The pressure at which GaBSbN (R3m) reaches a target volume per atom

The aim is to find the pressure that gives GaBSbN (R3m) a volume per atom of 14.65 Å³, to within 0.06 Å³. We run calculations with PBEsol in VASP 6.6.1 to find it. Only the following settings are possible for the runs: 0, 3, 6, 9 and 12 GPa.

At 6 GPa, the first run gives 14.29 Å³. It is known that pressure lowers the volume per atom. The current value is too low, so the next setting was 3 GPa. This run gave 14.63 Å³. That is close enough to the target of 14.65 Å³. The search stops here.